A series of PBEsol calculations in VASP 6.6.1 was undertaken to establish the biaxial strain in the (10-10) plane at which the in-plane stress of Re (hcp) lies within 2.0 GPa of −9.8 GPa. Only the settings -3, -1.5, +1.5 and +3 % are open to calculation in the present work.

The initial run was made at +1.5 % and produced 10.2 GPa. Because more stretching needs more tensile stress, a value that is too high indicates which side of the range to pursue. The run at −3 % was chosen on that basis and yields −23.4 GPa. A straight line through the last two runs reaches the target at about −1.2 %. The nearest available setting is −1.5 %, which gave −11.0 GPa. This lies within the tolerance of the target, and the search is concluded after three runs.